# Finding the biaxial strain in the (010) plane that gives Sn4Se5S3 (Cm) the desired volume per atom

Calculations with rev-vdW-DF2 in VASP 6.6.1 were used to determine at which biaxial strain in the (010) plane the volume per atom of Sn4Se5S3 (Cm) comes to 24.5 Å³, within 0.1 Å³. Runs are available at -4.5, -3, -1.5 and 0 % and at no other settings, which means the setting in question can only be one of these.

The search begins at 0 %, where the result is 25.1 Å³. It is known that stretching a crystal usually gives it more volume. With the current value too high, this pointed the search toward -1.5 %, and the run there gave 24.5 Å³. This satisfies the tolerance, and the search is complete.